We want the pressure that brings the density of AlIn5P6 (P-4m2) to 4.627 g/cm³. A deviation of up to 0.020 g/cm³ is accepted. The runs use PBEsol, in GPAW 26.7.0. We can only run the calculations at 0, 1.5, 3 and 6 GPa.

Run one, at 0 GPa, returns 4.463 g/cm³. The current value is too low. It is known that pressure raises the density. This points towards 1.5 GPa, which gives 4.554 g/cm³.

On a straight line through the last two results, the target lies at about 2.7 GPa. At 3 GPa, the nearest available setting, we get 4.639 g/cm³. This meets the target of 4.627 g/cm³. We stop here.